For CdCuSn2O4 (Amm2), we seek the biaxial strain in the (001) plane that brings the volume per atom to 16.448 Å³, allowing a deviation of 0.030 Å³. The values come from VASP calculations with PBE. Calculations are available at 0, +0.8, +1.6 and +2.4 % and at no other settings.

The first run, at 0 %, gives 16.019 Å³. So far the result is too low. It is known that stretching a crystal usually gives it more volume, and this points the search toward +1.6 %. The value there is 16.435 Å³. Since this falls within the tolerance, the search is complete.